Runs with MACE-MPA-0 in MACE determine at which biaxial strain in the (0001) plane the strain normal to the plane of Nb5N6 (P6_3/mcm) comes to 2.5 %, within 0.2 %. Only the settings -3, -1.5, +1.5 and +3 % are accessible to the calculations.

The run at -1.5 % comes first and gives 1.3 %. The result so far is too low. The search continues on the side indicated by the fact that a crystal that is stretched in a plane usually gets thinner across it, with -3 % giving 2.6 %. The result is within tolerance, which ends the search after two runs.